**Which of the crystals that contain barium has the desired formation energy**

Which of 9 crystals that contain barium has a formation energy of -1.800 eV/atom, within 0.060 eV/atom? To answer this, HSE06 calculations are run in the unnamed code on one candidate after another. The following table collects the volume per atom of every candidate, taken from earlier calculations.

| candidate | structure | volume per atom (Å³) |
|---|---|---|
| BaTiS3 | P4mm | 22.395 |
| BaTiO3 | P4mm | 12.900 |
| BaSn5 | P6/mmm | 30.081 |
| BaZrAl2O6 | R32 | 10.770 |
| BaGeO3 | cubic perovskite | 11.880 |
| Ba3TiTa2O9 | P-3m1 | 13.329 |
| BaHfAl2O6 | R32 | 10.745 |
| BaTiSe3 | P4mm | 25.863 |
| BaTiAl2O6 | R32 | 10.751 |

For crystals that contain barium, it is known from earlier results that the volume per atom and the formation energy mostly rise together: those with a larger volume per atom tend to have a higher formation energy. This served as a guide in choosing.

The first calculation is made for BaGeO3 and gives -2.138 eV/atom.

With the result too low, Ba3TiTa2O9 is chosen next for its larger volume per atom of 13.329 Å³. It gives -3.060 eV/atom.

For Ba3TiTa2O9, the value moved away from the target rather than towards it. The volume per atom therefore does not determine the outcome on its own, and the search goes on. With the result too low, BaTiS3 is chosen next for its larger volume per atom of 22.395 Å³. It gives -1.805 eV/atom.

This crystal therefore meets the target of -1.800 eV/atom, and no further candidates need to be examined.